Which of 14 crystals that contain manganese has a Debye temperature of 325.38 K, within 8.00 K? The Debye temperature is calculated with MACE-MPA-0 in MACE 0.3.16, one candidate at a time. The following table gives the known mean atomic mass of each candidate.

\begin{tabular}{lrr}
\hline
candidate & structure & mean atomic mass (u) \\
\hline
MnNiS2 & R-3m & 44 \\
Mn7Co & Cmmm & 55 \\
MnAlFe2 & Heusler & 48 \\
MnFeNiPt & R3m & 91 \\
Mn2FeSb & F-43m & 72 \\
MnCoPd & P3m1 & 73 \\
MnNi6Pd5 & P4/mmm & 78 \\
Mn2ZnFeC & P4/mmm & 49 \\
MnFeNi3Pt3 & P-4m2 & 109 \\
La4Mn3RuSi4 & Pmm2 & 78 \\
MnRuP2 & Pmc2\_1 & 54 \\
NbMnN & I-4m2 & 54 \\
MnFeNi9Pt & P4mm & 70 \\
Mn2Ni4PdPt & Pmmm & 81 \\
\hline
\end{tabular}

Since earlier results for crystals that contain manganese show the Debye temperature mostly falling as the mean atomic mass rises, we choose candidates with this in mind.

A calculation for Mn2Ni4PdPt comes first and yields 407.41 K. This is too high, so we turn to a crystal with a higher mean atomic mass: MnFeNiPt, with 91 u. It gives 323.63 K. We have found the crystal we were looking for, which ends the search.